I search 10 crystals that contain magnesium for a minimum direct gap of 4.837 eV, within 0.100 eV. Each candidate gets its own GLLB-SC calculation in GPAW 26.7.0. These values use structures that I first relax with PBEsol.

Here is the known mean atomic mass of every candidate.

| candidate | structure | mean atomic mass (u) |
|---|---|---|
| Mg3Sb2 | P-3m1 | 63.3 |
| MgGeAs2 | I-42d | 61.7 |
| MgPb2TeSe2 | Imm2 | 120.7 |
| MgCdSe2 | R-3m | 73.7 |
| MgZn2SeS2 | I-4m2 | 49.7 |
| MgSnO3 | cubic perovskite | 38.2 |
| MgGeN2 | Pna2_1 | 31.2 |
| MgZnO2 | R-3m | 30.4 |
| Mg3ZnF8 | Pmmm | 24.2 |
| Mg3SbH3 | Pm-3m | 28.2 |

Earlier results for crystals that contain magnesium show that those with a higher mean atomic mass mostly have a smaller minimum direct gap, and I use that to guide the choice.

The first candidate is MgGeAs2, with a minimum direct gap of 1.594 eV. The result falls short, so a crystal with a lower mean atomic mass comes next. For Mg3ZnF8 (24.2 u) I get 9.653 eV. From the last two results, a straight line gives about 46.6 u for the mean atomic mass. I take MgZn2SeS2 (49.7 u), the nearest candidate left, and get 3.558 eV. Going by a straight line through the last two results, the target lies near a mean atomic mass of 44.3 u. The closest remaining candidate is MgSnO3, at 38.2 u, which gives 4.795 eV. It falls within the tolerance, so this crystal is the one, found after four runs.